## Finding a set formation energy among crystals that contain cadmium

Task: among 13 crystals that contain cadmium, find one with a formation energy of -0.56 eV/atom, within 0.06 eV/atom. Method: r2SCAN+D3(BJ)-ATM. Program: the unnamed code. One candidate per run. The mean atomic mass is already known for each candidate:

| candidate | mean atomic mass (u) |
|---|---|
| CdHg3Te4 (P-4m2) | 153 |
| Mg2Zn3CdO6 (Cm) | 38 |
| Cd5Te4Se (R3m) | 115 |
| Mg3CdTe4 (P-4m2) | 87 |
| Mg2Zn2CdSe5 (Imm2) | 69 |
| Zn3CdTe4 (P-4m2) | 102 |
| Mg2Cd2HgTe5 (C2) | 111 |
| In4CdSb4S (R3m) | 109 |
| CdBiBrO2 (P2_1/m) | 87 |
| CaCdSn2P4 (I-4) | 64 |
| CdSiP2 (I-42d) | 51 |
| CdBiClO2 (P2_1/m) | 78 |
| MgZn3Cd2O6 (P31m) | 45 |

The choice uses a trend seen before in crystals that contain cadmium. Crystals of this kind with a higher mean atomic mass mostly have a higher formation energy. The first candidate, CdBiClO2, gives -1.42 eV/atom. Too low. So the next candidate has a higher mean atomic mass. This is Mg2Cd2HgTe5, at 111 u. Result: -0.66 eV/atom. A straight line through the last two results puts the target at a mean atomic mass of about 115 u. Of the candidates left, Cd5Te4Se comes nearest with 115 u, and it gives -0.57 eV/atom. This is the crystal we were looking for. No further candidate is needed.